### Screening crystals of four elements for a given formation energy

We search 12 crystals of four elements for a formation energy of -0.594 eV/atom, within 0.100 eV/atom, calculating one candidate after another with PBE as implemented in VASP 6.6.1. The candidates and their known mean atomic mass are as follows.

\begin{tabular}{lrr}
\hline
candidate & structure & mean atomic mass (u) \\
\hline
Pd4Pt2Si2Ge & Amm2 & 105 \\
HoFe2Ni2Si2 & Pnnm & 64 \\
K2TaNbO6 & Pmm2 & 45 \\
HgSiBiN & P3m1 & 113 \\
TaNbAl2O8 & C2/m & 38 \\
Y3Cr3Co5Sn4 & P6\_3mc & 79 \\
Zr2HfTiSe8 & C222 & 87 \\
Sr3Fe2NiO6 & P4/mmm & 44 \\
Sc3GaIn2N6 & R3 & 43 \\
ZrVMnOs & F-43m & 97 \\
CoCuAgPt & Pmmm & 106 \\
CsLuTi2O6 & Amm2 & 50 \\
\hline
\end{tabular}

Earlier results for crystals of four elements show that those with a higher mean atomic mass mostly have a higher formation energy, which helps guide the choice here.

The first candidate is Y3Cr3Co5Sn4, with a formation energy of -0.224 eV/atom. That is too high, so we turn to a crystal with a lower mean atomic mass: HoFe2Ni2Si2, whose mean atomic mass is 64 u. It gives -0.537 eV/atom. So this crystal is the one sought, found in two runs.